Using MACE-MPA-0 in MACE, we look for the biaxial strain in the (100) plane at which the volume per atom of MnCoNiPd (Pmm2) comes to 12.90 Å³, with a tolerance of 0.02 Å³. Only the settings 0, +0.75, +1.5 and +2.25 % are open to us for calculations.

The search starts at +2.25 %, where the result is 13.28 Å³. The current value is too high, and stretching a crystal usually gives it more volume. The next setting is therefore +0.75 %. It returns 13.03 Å³. From a linear estimate based on the last two runs, we expect the target near −0.03 %. We run at 0 %, the closest available setting, and obtain 12.91 Å³. Since the value is within the tolerance, the search ends.